### Thickness of a film with (110) faces required for a target band gap in AlAs (zinc blende)

The aim is the thickness of a film with (110) faces at which AlAs (zinc blende) has a band gap of 0.88 eV, within 0.02 eV. Runs with PBE in VASP are used to find it. The available settings are limited to 6.1, 10.1, 14.2 and 18.2 Å.

A first calculation at 18.2 Å yields 0.97 eV. The starting setting lay at the limit of the range, and its value exceeded the target. All remaining candidates lay on one side of it. 14.2 Å was tried next and gave 0.87 eV. The target of 0.88 eV is met within the tolerance, and the search is complete.